Here we search 10 crystals that contain silicon for one with a minimum direct gap of 5.1 eV, accepting a deviation of 0.1 eV. The calculations, made one candidate at a time, use PBE in CP2K. The crystal structures used here had previously been relaxed with r2SCAN. We already know the mean atomic mass of all candidates. It is listed below.

\begin{tabular}{lrr}
\hline
candidate & structure & mean atomic mass (u) \\
\hline
ZrSiGe2O6 & Amm2 & 36.06 \\
SiO2 & I-42d & 20.03 \\
Si3Ge & P-4m2 & 39.22 \\
ZrSi3O8 & P3 & 25.29 \\
Hf2SiSnO8 & I-4m2 & 52.65 \\
ZrHfSi2O8 & P2 & 37.82 \\
ZrSiO4 & P321 & 30.55 \\
SiGeSnO6 & Cc & 35.05 \\
ZrSiO4 & I4\_1/amd & 30.55 \\
SiGeSnS6 & Cc & 45.75 \\
\hline
\end{tabular}

Earlier results for crystals that contain silicon show that those with a higher mean atomic mass mostly have a smaller minimum direct gap. We use this trend to guide our choice.

The first candidate is ZrSiO4 (P321), with a calculated minimum direct gap of 4.6 eV. The result lies below the target. We therefore turn to ZrSi3O8, which has a lower mean atomic mass of 25.29 u, and obtain 5.1 eV. Its value matches the target of 5.1 eV within the tolerance, so this crystal is the one we sought.